## Finding the strain along [001] under uniaxial stress at which HfO2 (P4_2/nmc) reaches a given density

To find the strain along [001] under uniaxial stress that gives HfO2 (P4_2/nmc) a density of 10.47 g/cm³ within 0.02 g/cm³, I ran MACE-MPA-0+D3(BJ) calculations in MACE 0.3.16. The available settings for runs are -2.4, -1.2, 0, +1.2 and +2.4 %, and no others.

At 0 %, the first run gives 10.57 g/cm³. The value so far is too high. Since stretching a crystal usually lowers its density, the next run was +1.2 %, which gave 10.46 g/cm³.

The result is within the tolerance. The search is finished after two runs. Exactly 10.47 g/cm³ would correspond to about +1.09 %, by interpolation between the runs.